**Finding the pressure at which Al2CdS4 (I-4) reaches a target lattice parameter c**

The goal is a lattice parameter c of 10.1459 Å for Al2CdS4 (I-4), within 0.0200 Å, by adjusting the pressure. The runs below were done with PBE in GPAW. Of all the settings one might want, only 0, 2, 4 and 6 GPa can actually be computed.

Starting at 4 GPa, the calculation gives 10.0240 Å. The value so far is too low. Since pressure usually shortens the lattice parameters, the next setting to try is 0 GPa, which gives 10.2837 Å. Drawing a straight line through the last two points puts the target near 2.1 GPa. I used 2 GPa, the closest available setting, and got 10.1412 Å. That counts as a match for the target, and the search is finished after three runs.

For reference, the table below lists every run from above in the order they were run.

\begin{tabular}{lr}
\hline
pressure (GPa) & c (Å) \\
\hline
4 & 10.0240 \\
0 & 10.2837 \\
2 & 10.1412 \\
\hline
\end{tabular}